We seek a crystal among 10 crystals of space group R-3m with a maximum zone-centre phonon frequency without LO shift of 227.64 cm⁻¹, within 10.00 cm⁻¹. The maximum zone-centre phonon frequency without LO shift is computed for one candidate at a time. The calculations use PBEsol in the unnamed code. Earlier calculations give the mean nearest-neighbour distance of each candidate. The table lists these values.

| candidate | mean nearest-neighbour distance (Å) |
|---|---|
| KLuS2 | 2.794 |
| Zr3NbC2N2 | 2.265 |
| Nb2V3Mo | 2.666 |
| Ir3Sn2S2 | 2.448 |
| YTaC2 | 2.294 |
| Hf2Al3Rh | 2.705 |
| PtSnO2 | 2.062 |
| Sc3S2 | 2.549 |
| PbSnS2 | 2.894 |
| Y3Sc4N7 | 2.300 |

The choice rests on earlier results for crystals of space group R-3m. There, a larger mean nearest-neighbour distance mostly comes with a lower maximum zone-centre phonon frequency without LO shift.

1. YTaC2 is calculated first. Its maximum zone-centre phonon frequency without LO shift is 676.37 cm⁻¹.
2. This is too high. So a crystal with a larger mean nearest-neighbour distance comes next. That is PbSnS2, with a mean nearest-neighbour distance of 2.894 Å. It gives 227.31 cm⁻¹.

This crystal fits. The search is complete after two runs.